### Looking for a target Sommerfeld coefficient among crystals of three elements

The question here is which of 15 crystals of three elements has a Sommerfeld coefficient of 9.5 mJ/(K²·mol of atoms), within 0.4 mJ/(K²·mol of atoms). We calculate the Sommerfeld coefficient for one candidate at a time with PBEsol+DMFT in w2dynamics. We relaxed the structures with PBEsol first and then ran the calculations on them. DMFT describes the paramagnet at 600 K.

We start from the quasiparticle mass enhancement of the candidates, which earlier calculations have already provided.

```
candidate           mass enhancement
FeCo3Si2 (C2/m)                 1.87
Al2PtMo (P4/mmm)                1.31
Ta3Nb2N5 (P-6m2)                1.04
Fe6SiSn2 (P-62m)                4.18
GaRu3Ge2 (P6/mmm)               1.33
Ni2CuPt12 (I4/m)                1.22
MgCo2Si (Heusler)               1.41
TiVO4 (Cmmm)                    3.11
Ti3FeS6 (R-3)                   1.32
TiCo2Sn (Heusler)               1.98
AlFe2Sn (Heusler)               1.52
FeNiP (P-62m)                   2.44
TiVSi4 (F222)                   1.15
Mg2NiTe3 (P6_322)               1.73
MnAl2Si (P6_3/mmc)              1.26
```

For crystals of three elements, earlier results suggest that the quasiparticle mass enhancement and the Sommerfeld coefficient tend to rise together: a larger quasiparticle mass enhancement mostly means a larger Sommerfeld coefficient. That guides which candidate to try.

Our first calculation is for Fe6SiSn2. The result is 45.0 mJ/(K²·mol of atoms).

The result is above the target, so we move to a smaller quasiparticle mass enhancement and try MgCo2Si, at 1.41. It gives 1.1 mJ/(K²·mol of atoms).

From the last two results, a straight line suggests a quasiparticle mass enhancement of about 1.94. Among the remaining crystals, TiCo2Sn with 1.98 is closest. It gives 6.1 mJ/(K²·mol of atoms).

A linear estimate based on the last two results lands at a quasiparticle mass enhancement of about 2.37. The nearest remaining candidate, FeNiP (2.44), gives 8.9 mJ/(K²·mol of atoms).

The result is below the target, so we move to a larger quasiparticle mass enhancement and try TiVO4, at 3.11. It gives 9.8 mJ/(K²·mol of atoms).

So this crystal matches within the tolerance, and the search stops here.